One at a time, 9 crystals that contain germanium are calculated with PBEsol in Quantum ESPRESSO until one gives a density of 9.7 g/cm³ within 0.2 g/cm³.

Known values of mean atomic mass for all candidates are given in the following table.

```
candidate    structure  mean atomic mass (u)
ZnCu2GeTe4         I-4                  96.9
NaAlGe          P4/nmm                  40.9
Ge7Sn               Cm                  78.4
Ge3Te2Se          C2/m                  92.0
BaSrGe2O6       P4/mmm                  46.6
Mn3Ge            Pm-3n                  59.4
Zr4NiPt3Ge4        R3m                 108.3
Ni3IrSi2Ge2         Pm                  71.2
Ca3GeS            Imma                  45.0
```

Guided by earlier results for crystals that contain germanium, in which a higher mean atomic mass mostly accompanies a higher density, the search picks candidates accordingly.

1. First in line is NaAlGe, with a density of 3.2 g/cm³.
2. A higher mean atomic mass is needed, and ZnCu2GeTe4 (96.9 u) is calculated next, returning 6.0 g/cm³.
3. Next is Zr4NiPt3Ge4, whose mean atomic mass of 108.3 u is higher. Its result is 9.7 g/cm³.

Matching the target of 9.7 g/cm³, this crystal is the one sought, found after three runs.